## The minimum direct gap of YGaN2 (P3m1) as the biaxial strain in the (0001) plane is varied

The task is to find the biaxial strain in the (0001) plane at which YGaN2 (P3m1) has a minimum direct gap of 1.684 eV, to within 0.030 eV, using calculations with PBEsol in SIESTA. The set of possible settings is fixed: runs can be made at -3, -2, -1 and 0 %, but not at any other value.

Our first run is at 0 %, and it comes out at 1.160 eV. Run one took an extreme setting and fell short. Settings on one side are all that is left. Trying -2 % gives 1.594 eV.

Since the last step helped but fell short, we take a further step to -3 %. The result is 1.674 eV. The result is within the accepted tolerance, so we can stop.